For Ge5Sn (Cm), I want the pressure that puts the change in volume per atom at -1.5 %, within 0.1 %. The runs use PBEsol in GPAW. Only the settings 0.5, 1, 1.5 and 2 GPa can be calculated here.

The first run, at 2 GPa, gives -3.0 %. The first run uses the setting at one end of the range and gives a value that is too low. Only settings on one side remain, so 1.5 GPa comes next. It gives -2.3 %. The last two runs, joined by a straight line, point to about 0.93 GPa. I take 1 GPa as the nearest setting and obtain -1.5 %. It meets the target of -1.5 % within the tolerance, so I made no further runs.

The following table gives every run from the steps above, listed in the order I ran them.

| pressure (GPa) | change in volume (%) |
|---|---|
| 2 | -3.0 |
| 1.5 | -2.3 |
| 1 | -1.5 |